Which of these 14 films that contain selenium has an ionisation energy of 5.62 eV, within 0.06 eV? We find out by calculating one candidate after another with PBE in VASP 6.6.1.

The table lists the mean nearest-neighbour distance of every candidate, taken from earlier calculations.

```
candidate            crystal structure                     film  mean nearest-neighbour distance (Å)
CdSe(110)                  zinc blende                   13.2 Å                                 2.64
HgSe(11-20)                   wurtzite                    4.4 Å                                 2.59
SnPb4Se5(11-20)                   R-3m                    6.6 Å                                 2.82
Cd3TeSe2(11-20)                   P3m1                    6.7 Å                                 2.67
ZnCdTeSe(11-20)                    R3m                    4.4 Å                                 2.51
MgZnSeS(11-20)                    P3m1                    6.1 Å                                 2.38
ZnSe(11-20)                   wurtzite                    8.1 Å                                 2.42
SnSe2(001)                       Fd-3m                    5.5 Å                                 2.64
La2Se2S(11-20)                   P-6m2                    4.6 Å                                 2.82
Na2Se(110)                antifluorite                   19.4 Å                                 2.93
Cs3RbAg2Au6Se6(010)                  –  11 Å, Ag at the surface                                 2.69
Cd3Te2Se(10-10)                      –  12 Å, Se at the surface                                 2.74
Hg3TeSeS(11-20)                   P3m1                    6.7 Å                                 2.63
PdTeSe(11-20)                     P3m1                    4.0 Å                                 2.54
```

The choice is guided by earlier results for films that contain selenium, in which a larger mean nearest-neighbour distance mostly meant a lower ionisation energy. The first run, for HgSe(11-20), gives 5.52 eV. Too low. So next a crystal with a smaller mean nearest-neighbour distance: PdTeSe(11-20), whose mean nearest-neighbour distance is 2.54 Å. It gives 4.48 eV. The rule of thumb fails for PdTeSe(11-20): its result moves away from the target. The mean nearest-neighbour distance is not the whole story, and we keep going. Since that is too low, we pick a crystal with a smaller mean nearest-neighbour distance, namely MgZnSeS(11-20) at 2.38 Å. It gives 6.09 eV. Linear estimate from the last two results: a mean nearest-neighbour distance of about 2.43 Å. The closest remaining candidate is ZnSe(11-20) (2.42 Å). Result: 5.87 eV. The last two results, on a straight line, point to a mean nearest-neighbour distance of about 2.47 Å. ZnCdTeSe(11-20) is closest with 2.51 Å and gives 5.60 eV. That matches the target of 5.62 eV, so this crystal is the one, found after five runs.